**The entropy at 298 K of AlOs (CsCl type) as a function of share of Os replaced by Ru: locating a target value**

We look for the share of Os replaced by Ru that brings the entropy at 298 K of AlOs (CsCl type) to 26.21 J/(K·mol of atoms), allowing a tolerance of 0.10 J/(K·mol of atoms). The calculations use PBEsol in VASP. Calculations are available only at 0, 25, 50, 75 and 100 %, so the answer has to be one of these settings.

Starting at 25 %, we find 27.14 J/(K·mol of atoms). This is too high, and a single run does not tell us which way to move, so a second run is made at 0 %. It gives 27.67 J/(K·mol of atoms). Fitting a straight line to the last two runs puts the target at about 69 %. We take 75 %, as close as we can get, and find 25.98 J/(K·mol of atoms). The target is bracketed by 25 % and 75 %, so we run at 50 % next and find 26.58 J/(K·mol of atoms). So the search ends without a match. Between 50 % and 75 % the result passes through 26.21 J/(K·mol of atoms), but neither setting lands within the tolerance. The nearer is 75 % (25.98 J/(K·mol of atoms)). Interpolating linearly, the target would be met at about 65 %.